## Screening crystals of space group P4/nmm for a target mean nearest-neighbour distance

The workflow calculates the mean nearest-neighbour distance of 11 crystals of space group P4/nmm, one at a time. It stops when a result lies within 0.0300 Å of 2.5754 Å. The calculations use SevenNet-l3i5 in SevenNet 0.13.0. The search uses the known mean atomic mass of each candidate, given below.

| candidate | mean atomic mass (u) |
|---|---|
| PrAl2Au2 | 117.8 |
| LiPbOF | 62.3 |
| LuTe2 | 143.4 |
| CaCdO2 | 46.1 |
| MgSnO2 | 43.8 |
| LaCuTeO | 86.5 |
| WMoO6 | 47.0 |
| ZrNbC2 | 52.0 |
| CaGaN | 41.3 |
| NiPdGe | 79.2 |
| LaNiBN | 55.6 |

Earlier results for crystals of space group P4/nmm show that those with a higher mean atomic mass mostly have a larger mean nearest-neighbour distance. This guides the choice of candidates.

CaGaN is calculated first. It gives 2.0415 Å. Since the value is too low, the next crystal needs a higher mean atomic mass. LaCuTeO has a mean atomic mass of 86.5 u. Its calculated value is 2.5324 Å. The result lies below the target. The search moves to a higher mean atomic mass. The next candidate is PrAl2Au2, with 117.8 u. It yields 2.7308 Å. No crystal meeting the target of 2.5754 Å was found. The search rule and the computed results narrow the mean atomic mass to the range from 86.5 u to 117.8 u. None of the candidates not yet computed lies within that range. The closest computed value was 2.5324 Å, for LaCuTeO.